### Finding the share of Ga replaced by Al at which GaN (P4_2/mnm) has a given mean nearest-neighbour distance

Find the share of Ga replaced by Al for which the mean nearest-neighbour distance of GaN (P4_2/mnm) equals 1.904 Å, within 0.003 Å. The calculations use PBEsol and run in the unnamed code. The runs can be done at 0, 25, 50, 75 and 100 %. No other settings are possible.

The first run is at 75 %. It gives 1.880 Å.

The value is below the target. We do not yet know the direction. A second run at 100 % gives 1.867 Å.

A linear estimate from the last two runs gives about 29 %. The nearest available setting is 25 %. There we get 1.905 Å.

The target of 1.904 Å is reached within the tolerance. The search ends after three runs.